At which biaxial strain in the (010) plane does the effective hole mass of Si3GeO8 (P2/m) reach 1.33 mₑ, within 0.01 mₑ? I answer this with PBEsol calculations in the unnamed code. Calculations can be run at -2, -1, 0, +1 and +2 %, but not at values in between or beyond these.

I start at 0 %, which gives 1.24 mₑ.

Since the result is too low and one point does not show the direction, I add a run at +1 %. It yields 1.28 mₑ.

A straight line through the last two runs reaches the target at about +2.2 %. The nearest available setting is +2 %, which gives 1.33 mₑ.

That is within the tolerance, so the search stops here.